Finding a crystal with a set mean nearest-neighbour distance among crystals of space group R3m that contain carbon

We searched 11 crystals of space group R3m that contain carbon for a mean nearest-neighbour distance of 2.038 Å within 0.010 Å, running PET-OMat-S in UPET on one candidate at a time.

The mean atomic mass was already known for each candidate and is listed below.

| candidate | mean atomic mass (u) |
|---|---|
| ZrTiWC2 | 69.39 |
| Ta2GaC | 110.91 |
| HfNb4C2N3 | 61.62 |
| VAlC2 | 25.49 |
| TiNbCN | 41.70 |
| NbCrSiC | 46.25 |
| NbSi3Ge3C | 50.88 |
| Ge5Sn2C | 76.57 |
| Al2TeC | 48.39 |
| TiMoCN | 42.46 |
| Si2GeC | 35.20 |

Among crystals of space group R3m that contain carbon, earlier results had shown that the mean nearest-neighbour distance was mostly larger where the mean atomic mass was higher. We used this to pick candidates.

1. First, ZrTiWC2 was calculated and gave 2.170 Å.
2. The result was above the target, so TiMoCN came next, at a lower mean atomic mass of 42.46 u. It gave 2.128 Å.
3. This was too high, so the next candidate had a lower mean atomic mass: VAlC2, at 25.49 u. It gave 1.909 Å.
4. Following a straight line through the last two points to a mean atomic mass of about 35.49 u, we chose Si2GeC (35.20 u). The result was 2.044 Å.

This was the crystal the search had been looking for, found after four runs.